We search 11 crystals that contain sodium for an effective electron mass of 0.27 mₑ, within 0.02 mₑ, calculating one candidate at a time with PBEsol in FLEUR. All structures had been relaxed with PBE before the properties were calculated with a different method.

Each candidate has already had its minimum direct gap calculated, and these earlier results are summarised below.

```
candidate	minimum direct gap (eV)
NaInO2 (R-3m)	1.9
NaInTe2 (I4/mcm)	0.7
NaAgTe (P4/nmm)	0.3
Na5AgF6 (P2/m)	2.4
KNaCl2 (P-3m1)	4.8
NaLi7O4 (P-43m)	4.3
NaCl (CsCl type)	4.3
NaBiSeS (I4_1md)	0.8
Na2ZnO2 (Ibam)	1.4
NaLuO2 (R-3m)	3.5
Na2PtO2 (Immm)	1.9
```

Within crystals that contain sodium, those with a larger minimum direct gap have in earlier results mostly shown a larger effective electron mass, so the minimum direct gap serves as a guide when choosing among the candidates.

The first candidate is KNaCl2, whose effective electron mass comes out at 0.42 mₑ. The value is too high. A smaller minimum direct gap should help, so we take NaLuO2, whose minimum direct gap is 3.5 eV, and obtain 0.36 mₑ. A linear estimate based on the last two results gives a minimum direct gap of about 1.6 eV, and Na2ZnO2, with 1.4 eV, is closest among the remaining candidates. Its result is 0.29 mₑ. The search is thus finished after three runs, since this crystal is the one we set out to find.